**Search over pressure for a target minimum direct gap of SrTi2PbO6 (P4/mmm)**

The question is which pressure brings the minimum direct gap of SrTi2PbO6 (P4/mmm) to 2.59 eV within 0.01 eV. It is answered by runs with LAK in VASP. Runs are possible only at 0, 3, 6, 9 and 12 GPa.

The search begins at 0 GPa, which gives 2.53 eV. At the extreme setting of the first run, the value is too low. This leaves settings on one side only. The search moves to 6 GPa. It gives 2.64 eV.

A linear estimate from the last two runs puts the target at about 3.3 GPa. The closest setting on offer is 3 GPa. It gives 2.59 eV. This meets the target of 2.59 eV. The search took three runs.